## ZnSnS2 (P-6m2) and the pressure needed for a target band gap

This search asks which pressure gives ZnSnS2 (P-6m2) a band gap of 0.55 eV, to within 0.02 eV. Each step is a GLLB-SC calculation in GPAW. Before these calculations, rev-vdW-DF2 relaxes the crystal structures. Each candidate setting must come from this list: 0, 0.5, 1 and 1.5 GPa.

At 0 GPa, the calculation returns 1.04 eV. The search starts at an extreme setting, and the value there is too high. That leaves only one direction to go. Setting 0.5 GPa comes next and yields 0.84 eV. A linear estimate from the last two results points to about 1.22 GPa. We run the closest setting, 1 GPa, and get 0.68 eV. A straight line through the last two runs reaches the target at about 1.41 GPa. The nearest available setting is 1.5 GPa, and it gives 0.56 eV. The value falls inside the tolerance around the target, which ends the search after four runs.